We want the biaxial strain in the (010) plane at which AlGa2InO6 (Cm) has a minimum direct gap of 2.14 eV, to within 0.01 eV. To find it we run PBE in GPAW 26.7.0 at several settings. The crystal structures were relaxed beforehand with PBEsol, not with the method used for these values. Only -1.5, -0.75, 0, +0.75 and +1.5 % are available as settings for a run.

The first run, at +0.75 %, gives 1.96 eV.
Below target. To learn which way the value moves, we run at -0.75 % as well and obtain 2.09 eV.
A linear estimate from the last two runs points to about -1.33 %. We run at the closest available setting, -1.5 %, and get 2.14 eV.
That meets the target of 2.14 eV within the tolerance, so no further runs are needed.